A sequence of runs with PBEsol in SIESTA is carried out to identify the thickness of a film with (110) faces at which the minimum direct gap of HgTe (zinc blende) equals 1.17 eV within 0.03 eV. The settings considered here are restricted to 7, 9.3, 11.6 and 14 Å.

The search is begun at 11.6 Å, where 0.77 eV is found. The value is too low. To determine which way the setting should be changed, a further run is performed at 9.3 Å, which gives 0.99 eV. The last step went in the right direction but not far enough, so 7 Å is tried next. It gives 1.18 eV. The result is therefore sufficiently close to the target of 1.17 eV, and no further runs were needed.